Goal: among 10 crystals with the rock-salt structure, find one with a Fermi velocity of 7.24 ×10⁵ m/s, within 0.30 ×10⁵ m/s. Fermi velocity is calculated one candidate at a time with LDA in Quantum ESPRESSO. Geometry came from a prior PBEsol relaxation. Mean atomic mass is already known for all candidates:

\begin{tabular}{lr}
\hline
candidate & mean atomic mass (u) \\
\hline
CrC & 32.0 \\
ZrN & 52.6 \\
CrN & 33.0 \\
TaN & 97.5 \\
NiS & 45.4 \\
NbN & 53.5 \\
HfN & 96.2 \\
InAs & 94.9 \\
CuTe & 95.6 \\
TiN & 30.9 \\
\hline
\end{tabular}

Earlier results on crystals with the rock-salt structure show a trend: where mean atomic mass is higher, Fermi velocity is mostly higher. Candidates are chosen with this in mind.

Starting with CrC, the Fermi velocity comes out as 2.88 ×10⁵ m/s. Result too low. Next candidate CuTe, mean atomic mass 95.6 u, higher than before. Result 9.65 ×10⁵ m/s. Result too high. Next candidate NbN, mean atomic mass 53.5 u, lower than before. Result 8.48 ×10⁵ m/s. The result is above target, so NiS, with a lower mean atomic mass of 45.4 u, is next. It gives 7.00 ×10⁵ m/s. This crystal meets the target within tolerance. The search stops here.